**Share of Cl replaced by Br and the formation energy of CrCl3 (single layer)**

For CrCl3 (single layer), the share of Cl replaced by Br is varied until the formation energy reaches -1.05 eV/atom, within 0.01 eV/atom. Each value comes from PBEsol in Quantum ESPRESSO. Only the settings 0, 16.7, 66.7, 83.3 and 100 % are available for runs.

Starting at 0 %, the result is -1.22 eV/atom. 16.7 % is tried next and gives -1.18 eV/atom. It was the only direction left, because the first run used an extreme setting and its value was too low. A straight line through the two latest runs hits the target near 71 %, so the next run is at 66.7 %. It gives -1.05 eV/atom. This is within the tolerance, so the search ends.

All runs from this page are collected below in the order they were carried out.

\begin{tabular}{lr}
\hline
share replaced (\%) & formation energy (eV/atom) \\
\hline
0 & -1.22 \\
16.7 & -1.18 \\
66.7 & -1.05 \\
\hline
\end{tabular}